15 crystals that contain silicon are candidates. Goal: minimum direct gap 1.467 eV within 0.100 eV. The minimum direct gap of each is computed in turn with PBE in GPAW.

For each candidate, the volume per atom is already available from earlier calculations. Values are listed below.

| candidate | volume per atom (Å³) |
|---|---|
| Si4Ge3Sn (Cm) | 23.38 |
| SnSiO4 (I4_1/amd) | 11.00 |
| Mg2Si (antifluorite) | 21.42 |
| Si3Ge (Imm2) | 21.25 |
| Si5Ge6Sn (Cm) | 23.22 |
| ZrHfSi2O8 (P2) | 11.48 |
| Si3C5 (P-43m) | 9.30 |
| SiSnSe4 (P2) | 30.09 |
| Si2Ge (Imm2) | 21.54 |
| SiGeS4 (P2_1) | 25.44 |
| GeSiC2 (P6_3mc) | 11.42 |
| CrSi2 (P6_422) | 11.94 |
| SiO2 (P4_2/mnm) | 8.14 |
| Si5Sn (I-4m2) | 22.73 |
| HfSi4GeN8 (F-43m) | 9.67 |

Earlier results for crystals that contain silicon show that those with a larger volume per atom mostly have a smaller minimum direct gap. This guides the choice of candidates.

The first candidate is Si4Ge3Sn, with a minimum direct gap of 0.152 eV. The value is too low. Si3Ge, with a smaller volume per atom of 21.25 Å³, comes next and gives 0.419 eV. A straight line through the last two results puts the target at a volume per atom of about 12.89 Å³. Nearest among those left: CrSi2 (11.94 Å³), giving 0.518 eV. That is too low. Next comes a crystal with a smaller volume per atom: Si3C5, at 9.30 Å³. It gives 1.405 eV. With a target of 1.467 eV, this crystal meets the criterion, and no further crystals are needed.